Screening crystals of two elements by minimum direct gap

This section searches 8 crystals of two elements for a minimum direct gap of 4.908 eV within 0.200 eV. Each candidate is calculated in turn with PBE+D3 in CP2K. The calculations start from crystal structures relaxed with LDA. We start from the known mean atomic mass of the candidates, listed below.

```
candidate  structure  mean atomic mass (u)
GeSe2           Fdd2                    77
Ba3Si2      P4_32_12                    94
SiO2        P4_32_12                    20
Sn3N4           P31c                    59
GaSb        wurtzite                    96
Ge3N4           P31c                    39
Si3N4           P31c                    20
Ba3Pb2      P4_32_12                   165
```

Earlier results for crystals of two elements show that those with a higher mean atomic mass mostly have a smaller minimum direct gap. This guides the choice of candidates.

Our first calculation, for Sn3N4, gives a minimum direct gap of 0.640 eV.

To bring the result up, we take a crystal with a lower mean atomic mass, namely Si3N4 at 20 u. Its result is 4.877 eV.

The value lies within the tolerance, so this is the crystal in question and no further candidates need checking.